We want the strain along [010] under uniaxial stress at which Fe2CoNi (P2/m) has a mean nearest-neighbour distance of 2.4408 Å, give or take 0.0002 Å. I used PET-OMat-S in UPET to find it. I can only run it at -2, -1, 0, +1 and +2 %.

At +2 %, the first result is 2.4414 Å. Right now the value is too high. Since stretching a crystal usually moves its atoms apart, I moved to +1 %. The value there is 2.4408 Å. That is within the tolerance, so the search stops here.